The task is to find the strain along [11-20] under uniaxial stress at which GaSb (wurtzite) has a volume per atom of 29.86 Å³, to within 0.01 Å³. Calculations with SevenNet-0, run in SevenNet 0.13.0, are used for this. For this question, the available settings are -1.5, -1, -0.5 and 0 % only.

The search starts at −1 %. The result there is 29.91 Å³.

The value so far is too high. Since stretching a crystal usually gives it more volume, the next setting is −1.5 %, which gives 29.86 Å³.

The result lies within the tolerance of the target value, and the search stops after two runs.